# A crystal with a chosen formation energy among crystals that contain magnesium

Which of these 11 crystals that contain magnesium comes to a formation energy of -0.322 eV/atom, within 0.060 eV/atom? Each is calculated in turn with PBE using VASP. Previous calculations supply the following values of volume per atom:

```
candidate	structure	volume per atom (Å³)
MgCuO2	Cm	12.00
Mg3Zn2CdSe6	P3m1	26.26
Sr2MgTeO6	Fm-3m	12.87
MgCdCu4O6	Cm	12.59
Mg6TeSe2S3	P4/mmm	20.44
MgSnPb3Te2Se3	Cm	30.32
MgCu2SnTe4	I-4	30.81
Mg2Mn2AsP	Pnma	15.45
LaMg2	Cmcm	28.43
MgCd2WO6	I4/m	11.96
MgCdSeS	Pmm2	26.34
```

For crystals that contain magnesium, previous calculations show a trend: the volume per atom and the formation energy mostly rise together. A larger volume per atom therefore suggests a higher formation energy. The first candidate is Mg2Mn2AsP, with a formation energy of -0.406 eV/atom. To raise the result, we choose Mg6TeSe2S3, whose volume per atom of 20.44 Å³ is larger. The calculation gives -1.193 eV/atom. For Mg6TeSe2S3 the value went the wrong way, although the rule of thumb suggested otherwise. The volume per atom alone does not decide the outcome. Since the value falls short of the target, MgCu2SnTe4 follows, with a larger volume per atom of 30.81 Å³. It yields -0.312 eV/atom. This result lies within the tolerance, which identifies the crystal being searched for.